The biaxial strain in the (100) plane at which the minimum optical phonon frequency of AgMo (Cmmm) reaches 61.4 cm⁻¹, within 2.0 cm⁻¹, is sought. It is determined by calculations with PBE in VASP. Only the settings -2, -1, +1 and +2 % can be used for runs.

The search is begun at −1 %, where 91.1 cm⁻¹ is found. This is too high. Since one run does not show which direction to take, a second run is made at +2 %, giving 62.6 cm⁻¹. The tolerance is met, and no further runs are needed. In all, two runs were made.